We want to find the biaxial strain in the (0001) plane at which LaYO3 (P3m1) has a volume per atom of 15.599 Å³, to within 0.020 Å³. The calculations use PBE in GPAW. Calculations can be done at 0, +1, +2 and +3 % and at no other settings.

Our first calculation is at 0 %, and it gives 15.232 Å³. We are too low at the moment. Recall that stretching a crystal usually gives it more volume. Following that, we try +2 % next, which gives 15.490 Å³.

Drawing a straight line through the last two results, we expect the target at about +2.8 %. At +3 %, the nearest setting we can use, the result is 15.610 Å³. That meets the target, so we stop after three runs.